The aim is to identify, from 9 crystals of two elements, a crystal whose mean nearest-neighbour distance equals 2.1385 Å with a tolerance of 0.0060 Å. Candidates are calculated one after another with LDA in SIESTA 5.4.2. The mean atomic mass, already known for every candidate, is listed below.

<table>
<tr><th>candidate</th><th>structure</th><th>mean atomic mass (u)</th></tr>
<tr><td>HfS2</td><td>P6_3mc</td><td>80.87</td></tr>
<tr><td>NiS</td><td>zinc blende</td><td>45.38</td></tr>
<tr><td>VSe2</td><td>CdI2 type</td><td>69.63</td></tr>
<tr><td>SiGe</td><td>P3m1</td><td>50.36</td></tr>
<tr><td>V4Zn5</td><td>I4/mmm</td><td>58.96</td></tr>
<tr><td>ZrCo2</td><td>cubic Laves</td><td>69.70</td></tr>
<tr><td>SnS2</td><td>I4/m</td><td>60.94</td></tr>
<tr><td>AlSe</td><td>I4/mmm</td><td>52.98</td></tr>
<tr><td>AgPd</td><td>Pmmn</td><td>107.15</td></tr>
</table>

Among crystals of two elements, previous calculations show that a higher mean atomic mass generally accompanies a larger mean nearest-neighbour distance. The selection is informed by this correlation.

1. The search starts with HfS2, yielding 2.5120 Å.
2. With the value too high, a lower mean atomic mass is sought, and NiS (45.38 u) is selected. It returns 2.1349 Å.

This crystal thus satisfies the target, and the search ends after two runs in total.